Among 15 films with (001) faces, a crystal with an electron affinity of 6.594 eV, within 0.200 eV, was sought. The electron affinity was calculated for one candidate at a time with PBEsol in VASP 6.6.1.

The table below lists the band gap of each candidate as known from earlier calculations.

```
candidate       crystal structure                    film  band gap (eV)
TaNO(001)                    C2/m                   6.4 Å            1.9
HfTiO4(001)                  P2_1                   5.0 Å            2.6
ZnSb2O6(001)             P4_2/mnm                  14.0 Å            0.7
SrO(001)                rock salt                  15.4 Å            2.6
Zr3Hf2O10(001)                  –  8 Å, Hf at the surface            3.2
GeSnO4(001)                P2_1/c                   7.4 Å            0.9
Ta3N5(001)                   Cmcm                   5.1 Å            0.7
HfO2(001)                  rutile                   9.6 Å            4.0
TiO2(001)                I4_1/amd                   4.8 Å            1.8
MgZn2O3(001)                 Immm                  13.5 Å            0.9
Sb2O3(001)                   Pccn                   8.1 Å            2.1
ZrNF(001)                  P2_1/c                   5.3 Å            1.4
MnF2(001)                  rutile                   9.9 Å            1.3
Ta2ZnO6(001)                   C2                   5.8 Å            3.8
CdSb(001)                    Pbca                  17.1 Å            0.4
```

The choice of candidates relied on earlier results for films with (001) faces, in which the electron affinity is mostly smaller where the band gap is larger. Starting with Zr3Hf2O10(001), the electron affinity comes out as 2.181 eV. The value lies below the target. ZnSb2O6(001), whose band gap is smaller at 0.7 eV, was calculated next and gives 6.450 eV. This crystal is the one sought, and the search ends after two runs.